This search looks for the strain along [100] under uniaxial stress that brings the minimum direct gap of SiO2 (rutile) to 5.058 eV, within 0.008 eV, using PBEsol+D3(BJ) in Quantum ESPRESSO 7.5. Relaxation was done separately, with PBE, ahead of these calculations. Calculations are available at -1.6, -0.8, 0, +0.8 and +1.6 % and at no other settings.

First run at −1.6 % gives 5.114 eV. The first run used an extreme setting and gave a value that is too high, so only settings on one side remain. Next is 0 %, which gives 5.020 eV. A linear estimate from the last two runs points to about −0.65 %. The closest available setting, −0.8 %, gives 5.062 eV. This is within the tolerance, so the search ends.